Which of the crystals of space group R-3m that contain sulfur has the volume per atom we want

Among 9 crystals of space group R-3m that contain sulfur, I searched for one with a volume per atom of 22.63 Å³, within 0.30 Å³. The calculations used PW91 in GPAW, one candidate per run.

The mean atomic mass is already known for each candidate. Here it is:

```
candidate  mean atomic mass (u)
Sn2TeS                     99.3
ZnPbS2                     84.2
NaCrS2                     34.8
SrMgS2                     44.0
AgBiS2                     95.2
TlBiS2                    119.4
CaMgS2                     32.1
KBiS2                      78.0
NaBiS2                     74.0
```

Earlier results tell us something about crystals of space group R-3m that contain sulfur. When the mean atomic mass is higher, the volume per atom is mostly larger too. I relied on that.

I started with ZnPbS2, which gives 21.33 Å³. The result is below the target. I moved to a crystal with a higher mean atomic mass, AgBiS2 with 95.2 u. It comes out at 22.52 Å³. That settles it, after two runs in total.